# Matching a prescribed electron affinity within a set of films that contain aluminium

Aim: a crystal among 10 films that contain aluminium with an electron affinity of 3.783 eV, within 0.030 eV. Method: HSE06@PBE in GPAW 26.7.0, one candidate at a time. Before these calculations, I had relaxed the crystal structures with PBE. For each candidate the band gap is available from earlier calculations and is listed here.

| candidate | crystal structure | film | band gap (eV) |
|---|---|---|---|
| AlGaSbAs(010) | Cm | 8.4 Å | 1.54 |
| Al2InAs3(11-20) | P3m1 | 4.2 Å | 2.50 |
| Al2GaSb3(11-20) | P3m1 | 8.8 Å | 1.28 |
| GaAlAs2(100) | P-4m2 | 10.2 Å | 1.42 |
| GaAlN2(11-20) | P3m1 | 7.9 Å | 3.28 |
| AlSb(11-20) | wurtzite | 6.6 Å | 1.11 |
| Ga3AlAs4(010) | Cm | 8.2 Å | 1.71 |
| Al2Ga3As5(100) | Imm2 | 8.1 Å | 1.75 |
| Al5GaN6(10-10) | P31m | 9.4 Å | 4.03 |
| Al3Sb2As(11-20) | P3m1 | 4.3 Å | 2.24 |

Guide for the search: among films that contain aluminium, earlier results show that a larger band gap mostly comes with a smaller electron affinity.

For the first candidate, GaAlN2(11-20), the result is 3.287 eV.

Since the result falls short of the target, I choose Al3Sb2As(11-20), with a smaller band gap of 2.24 eV. It yields 3.409 eV.

The last value is too low. I continue with AlGaSbAs(010), whose band gap of 1.54 eV is smaller, and get 3.688 eV.

I estimate with a straight line through the last two results that the target lies at a band gap of about 1.30 eV. The nearest remaining candidate, Al2GaSb3(11-20) (1.28 eV), gives 3.780 eV.

The result is close enough to 3.783 eV, so this crystal is my answer.